## Finding the biaxial strain in its plane at which TiS2 (single layer) reaches a target maximum zone-centre phonon frequency without LO shift

The goal is a maximum zone-centre phonon frequency without LO shift of 385.03 cm⁻¹ for TiS2 (single layer), within 1.00 cm⁻¹, by adjusting the biaxial strain in its plane. The runs below were done with r2SCAN in VASP. Of all the settings one might want, only 0, +1, +2 and +3 % can actually be computed.

I started at 0 %, which gives 394.85 cm⁻¹. The first run used a setting at one end of the range, and its value came out too high. That leaves only the settings on one side, so the next run uses +2 %. It gives 375.55 cm⁻¹. A straight line through the last two runs reaches the target at about +1.0 %. The nearest available setting is +1 %, which gives 385.14 cm⁻¹. That falls within the tolerance around the target, which ends the search.